## A search of films that contain oxygen for a given electron affinity

This experiment searches 13 films that contain oxygen for an electron affinity of 2.48 eV, allowing 0.10 eV either way. Each candidate is calculated separately with PBEsol, using VASP 6.6.1.

Earlier calculations give the band gap for every candidate, as the following table shows.

| candidate | crystal structure | film | band gap (eV) |
|---|---|---|---|
| MgZn2O3(11-20) | P3m1 | 4.8 Å | 1.93 |
| Mg4CdO5(010) | Immm | 8.7 Å | 2.19 |
| KBrO4(001) | I4_1/a | 13.0 Å | 3.21 |
| CsInO2(11-20) | P6_3/mmc | 6.8 Å | 2.11 |
| MgCd3O4(010) | Amm2 | 8.6 Å | 0.77 |
| ZnGaTlO4(11-20) | R3m | 5.1 Å | 0.67 |
| BaSrO4(100) | Pmn2_1 | 5.1 Å | 2.45 |
| Zn2Te3O8(001) | C2/c | 11.5 Å | 3.26 |
| LaTaO4(001) | P2_1/c | 3.8 Å | 4.23 |
| SiO2(100) | I4_1/amd | 5.3 Å | 3.95 |
| Al2O3(11-20) | R-3c | 4.8 Å | 2.98 |
| KBrO3(11-20) | – | 12 Å, O at the surface | 4.00 |
| TiO2(001) | Pbcn | 12.2 Å | 2.43 |

For films that contain oxygen, earlier results suggest that the band gap and the electron affinity mostly move in opposite directions. Candidates with a larger band gap are therefore expected to have a smaller electron affinity. Al2O3(11-20) is calculated first, and its electron affinity is 3.76 eV. Since the value is too high, the next crystal should have a larger band gap. The choice is KBrO3(11-20), at 4.00 eV, and it yields 2.54 eV. The result matches the target of 2.48 eV within the tolerance, and this crystal is the one sought. The search ends after two runs.